## Looking through crystals that contain scandium for a given formation energy

Among 10 crystals that contain scandium, which one reaches a formation energy of -3.317 eV/atom, to within 0.100 eV/atom? Candidates are calculated one by one with PBEsol in GPAW 26.7.0. For each candidate, the table below lists the mean nearest-neighbour distance from earlier calculations.

| candidate | mean nearest-neighbour distance (Å) |
|---|---|
| ScTaO4 (P2_1) | 2.014 |
| YScO3 (P3m1) | 2.150 |
| ScBN2 (P4/mmm) | 2.084 |
| Sr2ScTaO6 (Fm-3m) | 2.161 |
| LiScS2 (P-6m2) | 2.500 |
| KScF4 (I-4m2) | 2.041 |
| ScPd3 (Cu3Au type) | 2.790 |
| ScInTl2F6 (Fm-3m) | 2.298 |
| ScZrCu2 (Pm) | 2.636 |
| Mg2ScTa (Pmm2) | 2.904 |

For crystals that contain scandium, earlier results suggest that a larger mean nearest-neighbour distance mostly goes with a higher formation energy, and the choice of candidates follows this.

1. I start with ScZrCu2, which gives -0.192 eV/atom.
2. The result is above the target. I turn to a crystal with a smaller mean nearest-neighbour distance, ScTaO4 (2.014 Å), which gives -3.239 eV/atom.

With this, the crystal that meets the target of -3.317 eV/atom is found, and the search ends.